We looked for a crystal with a band gap of 2.982 eV, within 0.100 eV, among 11 crystals of space group Cm. Each candidate was calculated in turn with AM05 in SIESTA. The table below lists the formation energy of the candidates, taken from earlier calculations.

```
candidate,formation energy (eV/atom)
AlGa2P3,-0.4341
MgCd4HgSe6,-0.6293
GeBi3,0.1105
AlGa2N3,-0.9343
Pb4IBr7,-0.9759
AlGa2As3,-0.3645
HfSi2GeO8,-2.4403
AlGa2Sb3,-0.1240
AlB6Sb3N4,-0.4539
CoNiPt6Si8,-0.7062
Al6GaSbAs6,-0.3525
```

Earlier results for crystals of space group Cm had shown that those with a higher formation energy mostly had a smaller band gap, and this guided the choice.

Starting with MgCd4HgSe6, the calculation gave 0.701 eV.

This was too low, so a crystal with a lower formation energy was taken next: HfSi2GeO8, whose formation energy was -2.4403 eV/atom. It gave 2.930 eV.

It was thus the crystal that had been looked for, with a result matching the target of 2.982 eV.